Among 10 crystals of two elements, which one has a transverse speed of sound of 3.386 km/s, within 0.100 km/s? We calculate the transverse speed of sound one candidate at a time with PBE in VASP.

To start with, this is the mean nearest-neighbour distance of each candidate from earlier calculations:

| candidate | structure | mean nearest-neighbour distance (Å) |
|---|---|---|
| YAg | CsCl type | 3.155 |
| HfO2 | rutile | 2.095 |
| FeSe | wurtzite | 2.417 |
| TiAs | P6_3/mmc | 2.568 |
| Co3Ag | Cu3Au type | 2.613 |
| TcN | Pm-3m | 2.016 |
| Ir2Sb | antifluorite | 2.628 |
| BaCl2 | fluorite | 3.209 |
| GeO2 | rutile | 1.901 |
| CsF | rock salt | 3.058 |

What guides the choice is a trend in earlier results for crystals of two elements: where the mean nearest-neighbour distance is larger, the transverse speed of sound is mostly lower. The first calculation is for YAg, and the result is 2.023 km/s. We're below the target, so we pick Co3Ag, whose mean nearest-neighbour distance of 2.613 Å is smaller. That gives 2.893 km/s. Drawing a straight line through the last two points, the target should sit near a mean nearest-neighbour distance of 2.306 Å. The closest remaining candidate is FeSe, at 2.417 Å, which gives 1.454 km/s. That went the wrong way: FeSe takes us further from the target, which shows the mean nearest-neighbour distance alone doesn't decide it. We keep going. We're below the target, so we pick GeO2, whose mean nearest-neighbour distance of 1.901 Å is smaller. That gives 4.538 km/s. The linear estimate from the last two results is a mean nearest-neighbour distance of about 2.094 Å. Of those left, HfO2 is nearest, with 2.095 Å, and it comes out at 3.373 km/s. So this is the crystal we were looking for.